At which biaxial strain in the (100) plane does the band gap of Ge3Sn3N8 (Pm) come to 0.540 eV, within 0.007 eV? Calculations with PBE, performed in ABINIT 10.8.3, are used to answer this. Only the following settings can be evaluated: 0, +0.75, +1.5 and +2.25 %.

The starting point is 0 %. The result there is 0.565 eV.

With the first run at the limit of the range giving too high a value, the remaining settings all lie on one side of it. Of these, +1.5 % is taken next. The result is 0.512 eV.

From a straight line through the previous two points, the target should be reached at roughly +0.71 %. The next run, at +0.75 %, gives 0.544 eV.

This meets the tolerance, and the search is complete after three runs.